Which of the 9 crystals of space group Fddd has a formation energy of -0.3742 eV/atom, give or take 0.0400 eV/atom? I checked one candidate at a time with r2SCAN calculations in VASP 6.6.1. The table below collects the volume per atom of the candidates from earlier calculations.

| candidate | volume per atom (Å³) |
|---|---|
| TiSi2 | 13.974 |
| K2TaAgS4 | 28.062 |
| K2NbAgS4 | 27.919 |
| TiGe2 | 15.815 |
| Co2B | 8.598 |
| Cs2LiVS4 | 31.253 |
| Cs2TaAgS4 | 33.301 |
| K2VAgS4 | 26.250 |
| Ga2Ru | 14.011 |

For crystals of space group Fddd, previous results suggest that the volume per atom and the formation energy mostly move in opposite directions. Candidates with a larger volume per atom should therefore have a lower formation energy, and I chose on that basis. First up was Cs2TaAgS4, with a result of -1.2766 eV/atom. Too low, so I picked TiGe2, whose volume per atom of 15.815 Å³ is smaller. Its result was -0.4008 eV/atom. That puts it within the tolerance, so I stopped the search with this crystal.